At which biaxial strain in the (001) plane does KLaZr2O6 (I-42m) reach a volume per atom of 14.037 Å³, to within 0.030 Å³? This is settled by PBE calculations run in VASP. Available settings for the runs: -0.8, 0, +0.8 and +1.6 %, and no others.

The search starts at 0 %, which gives 14.127 Å³. Because stretching a crystal usually gives it more volume, a value that is too high means stepping toward −0.8 %. Result: 13.979 Å³. Search ends without a match. The target of 14.037 Å³ lies between the results for −0.8 % and 0 %, which are neighbouring settings, but neither is within tolerance. Closest is −0.8 % at 13.979 Å³. A straight line between the two results reaches the target at about −0.49 %.